# Adjusting strain along [001] under uniaxial stress to reach a specified mean nearest-neighbour distance in BaCu2O2 (I4_1/amd)

The aim is to find the strain along [001] under uniaxial stress at which BaCu2O2 (I4_1/amd) has a mean nearest-neighbour distance of 1.9989 Å, within 0.0010 Å. Each run is an r2SCAN calculation in VASP. The available settings are 0, +1, +2 and +3 %, and runs at any other setting are not possible.

The search begins at +2 %, which gives 2.0067 Å. The search moves to 0 %, because the value is too high and stretching a crystal usually moves its atoms apart. At 0 % the result is 1.9921 Å. A linear estimate from the last two runs puts the target near +0.9 %. The next run is at +1 %, the closest setting available, and gives 1.9993 Å. +1 % is the answer, with a result of 1.9993 Å.